Target: a lattice parameter b of 6.1897 Å for NbPtTe2Se2 (single layer), to within 0.0050 Å. Variable: share of Se replaced by S. Calculations: r2SCAN, GPAW 26.7.0. Calculations are available only at 0, 50, 75 and 100 %.

Run 1: 0 %, result 6.2737 Å. Run 1 was placed at a boundary setting and returned a value above the target. All remaining candidates lie on one side of it. The next run, at 50 %, returned 6.2070 Å. The last step went in the right direction but not far enough. The next run, at 75 %, gives 6.1931 Å. The target is reached at 75 % (6.1931 Å) in three runs.